Screening films with (11-20) faces by surface energy

To find a crystal with a surface energy of 2.048 J/m² (within 0.040 J/m²) among 10 films with (11-20) faces, I ran EAM calculations in LAMMPS, one candidate after another. For each candidate, the mean nearest-neighbour distance is known from earlier work, and I've listed it below.

```
candidate,crystal structure,film,mean nearest-neighbour distance (Å)
Co2Ni2Pt(11-20),R3m,6.4 Å,2.4808
CuAg(11-20),P3m1,8.2 Å,2.5539
Al2Cu(11-20),CdI2 type,5.7 Å,2.5226
FeCoNi(11-20),P3m1,3.7 Å,2.4448
FeNiPt(11-20),P3m1,5.3 Å,2.4913
FeNi(11-20),WC type,4.9 Å,2.4306
CoCu2Ag(11-20),P3m1,5.2 Å,2.5020
CoCu(11-20),R-3m,6.2 Å,2.4800
Co2NiPd(11-20),R-3m,5.1 Å,2.4666
Cu4Ag3Pt(11-20),R3m,4.1 Å,2.5756
```

Within films with (11-20) faces, earlier results point to a lower surface energy for those with a larger mean nearest-neighbour distance in most cases, so I used that as a guide.

The search began with CoCu2Ag(11-20), giving 1.469 J/m². Too low, so I moved to a crystal with a smaller mean nearest-neighbour distance, namely FeCoNi(11-20) (2.4448 Å), which gave 2.055 J/m². So this is the crystal in question, and the search ended after two runs.